**Which crystal fits? A target formation energy among crystals that contain cadmium**

This search covers 11 crystals that contain cadmium. The goal is a formation energy of -0.737 eV/atom, within 0.030 eV/atom. Candidates are calculated one at a time with revPBE+D3(BJ) in CP2K.

The table below lists the mean nearest-neighbour distance of each candidate from earlier calculations.

| candidate | mean nearest-neighbour distance (Å) |
|---|---|
| CdS (wurtzite) | 2.53 |
| MgZnCd2Te4 (I-4) | 2.70 |
| Cd5TeSe4 (I-4m2) | 2.67 |
| Cd2As2O7 (C2/m) | 1.81 |
| CdHgSeS (R3m) | 2.57 |
| Cd4Se3S (P-43m) | 2.58 |
| Mg3CdF8 (C2/m) | 2.04 |
| MgCdTe2 (I-42d) | 2.78 |
| Zn3CdO4 (Pm) | 2.01 |
| MgCdS2 (P4/mmm) | 2.65 |
| CdS (NiAs type) | 2.71 |

Among crystals that contain cadmium, a larger mean nearest-neighbour distance mostly goes with a higher formation energy. This is known from earlier results. It guides the choice of candidates.

The first calculation is for Cd5TeSe4. It gives -0.457 eV/atom.

We are above the target. Next is CdS (wurtzite), with a smaller mean nearest-neighbour distance of 2.53 Å. Its result is -0.721 eV/atom.

This crystal meets the tolerance. The search ends after two runs.